## Screening of films with (110) faces that contain tellurium by electron affinity

Goal: find among 10 films with (110) faces that contain tellurium one with an electron affinity of 5.030 eV within 0.070 eV. Candidates are calculated one after another using r2SCAN in VASP. The crystal structures were relaxed beforehand with PBEsol.

Known band gaps from earlier calculations, listed by candidate:

```
candidate	crystal structure	film	band gap (eV)
InTe(110)	C2/m	16.6 Å	0.33
PbTe(110)	rock salt	11.5 Å	0.45
Pb2TeS(110)	P4/mmm	6.3 Å	1.13
SiTe2(110)	I-42d	20.0 Å	1.13
HfPtSn2Te8(110)	–	11 Å, Hf at the surface	0.39
ZrGeTe4(110)	Cmc2_1	3.8 Å	1.31
Sn4Pb2Te3Se3(110)	P2/m	11.3 Å	0.37
MgCdTe2(110)	I-42d	9.1 Å	2.53
Ti3Sn3Te2S10(110)	–	8 Å, Te at the surface	0.26
CaCdTe2(110)	–	9 Å, Cd at the surface	0.40
```

Earlier results for films with (110) faces that contain tellurium show a trend. Those with a larger band gap mostly have a smaller electron affinity. This guides the choice of the next candidate.

The search starts with Sn4Pb2Te3Se3(110), which gives 4.241 eV.

That is too low. Next comes a crystal with a smaller band gap: Ti3Sn3Te2S10(110), at 0.26 eV. It gives 5.484 eV.

Too high. So the next pick has a larger band gap. InTe(110), with 0.33 eV, gives 5.018 eV.

This is the crystal that was looked for. The search ends here.